Finding a crystal with a given effective electron mass among crystals of space group P4mm

Take 8 crystals of space group P4mm. We look for an effective electron mass of 0.344 mₑ, with a tolerance of 0.020 mₑ. We calculate one crystal after another with LAK in VASP. The structures were relaxed beforehand. That was done with PBEsol. Earlier calculations already give the band gap for each candidate. The table shows them.

```
candidate   band gap (eV)
Ti2SnPb3O9            2.2
Sr2TiPbO6             1.4
Na2Zn2CS              1.5
TiSnPb2O6             2.2
MoTeO6                0.9
CsKIBr                4.4
ZrTiGe2O6             2.0
HfTi2Pb3O9            2.2
```

Earlier results for crystals of space group P4mm show a trend. Those with a larger band gap mostly have a larger effective electron mass. We use this to guide the choice.

1. We start with TiSnPb2O6. The result is 0.866 mₑ.
2. Above target. We go to MoTeO6, with its smaller band gap of 0.9 eV, and get 0.333 mₑ.

This meets 0.344 mₑ within the tolerance. So the search has found its crystal.